### Finding the pressure that gives SiPbP2 (R3m) a chosen lattice parameter a

This section follows a search for the pressure at which the lattice parameter a of SiPbP2 (R3m) equals 3.7397 Å within 0.0040 Å, using rev-vdW-DF2 in Quantum ESPRESSO. It is worth keeping in mind that the runs are limited to a fixed set of settings, namely 0, 1, 2 and 3 GPa.

We start at 0 GPa and obtain 3.7652 Å. Our current result is too high. We know from physics that pressure usually shortens the lattice parameters. This points to 2 GPa as the next setting, and the calculation gives 3.7052 Å. Drawing a straight line through the last two results, we expect the target near 0.9 GPa. We run the closest available setting, 1 GPa, and obtain 3.7370 Å. This is within the tolerance of the target, so the search ends here.